Here we look for the biaxial strain in the (001) plane at which the band gap of Ta3N5 (Cmcm) equals 2.370 eV, within 0.010 eV, based on HSE06@PBE calculations in GPAW. Each crystal structure had first been relaxed with PBEsol, and these calculations build on that. Runs are available only at the following settings: -3, -2, -1 and 0 %.

Starting at 0 %, the calculation gives 2.407 eV. Since the first value, taken at one end of the available settings, was too high, the remaining candidates all lie on a single side. Next comes -1 %, and it gives 2.343 eV. Here the search runs out of settings. The result for -1 % and the result for 0 % sit on either side of 2.370 eV, but neither is within the tolerance. Of the two, -1 % comes closest with 2.343 eV. Joining the two results with a straight line reaches 2.370 eV near -0.6 %.